### Adjusting biaxial strain in the (0001) plane to reach a chosen volume per atom in In2PN (R3m)

This search looks for the biaxial strain in the (0001) plane at which In2PN (R3m) reaches a volume per atom of 20.630 Å³, within 0.040 Å³. I ran the calculations with PBE in VASP 6.6.1. I can only run calculations at the following settings: -1, 0, +1 and +2 %.

I started at 0 % and obtained 20.951 Å³. The last value was too high. Because stretching a crystal usually gives it more volume, I chose −1 % for the next run, and it gave 20.654 Å³. The result lies within the tolerance of the target, so no further runs are needed.